# A search over crystals of space group P4/mmm for a chosen density

Here the question is which crystal among 11 crystals of space group P4/mmm reaches a density of 6.33 g/cm³, within 0.10 g/cm³. We calculate the density candidate by candidate with PBE in the unnamed code. To guide the choice, the table below lists the mean atomic mass of each candidate, which is already known.

```
candidate  mean atomic mass (u)
MnSb                         88
ScZrF4                       35
InBiSe2                     120
Ca2TeSe                      72
CsLa5                       138
In3As                       105
Lu4SiF                      124
Ga3As4Se                     73
GeSn6                       112
ScGa5S                       61
Hf4Cl3                      117
```

Earlier results for crystals of space group P4/mmm show that those with a higher mean atomic mass mostly have a higher density, and we use this to guide the choice of candidates. We start with Hf4Cl3, whose density comes out as 6.98 g/cm³. Since we are above the target, the next candidate should have a lower mean atomic mass. We choose In3As, whose mean atomic mass is 105 u, and get 6.65 g/cm³. From the last two results, a linear estimate gives a mean atomic mass of roughly 93 u. Among the candidates left, MnSb is nearest with 88 u. The result is 6.30 g/cm³. That makes this crystal the one sought, and no further candidates need to be checked.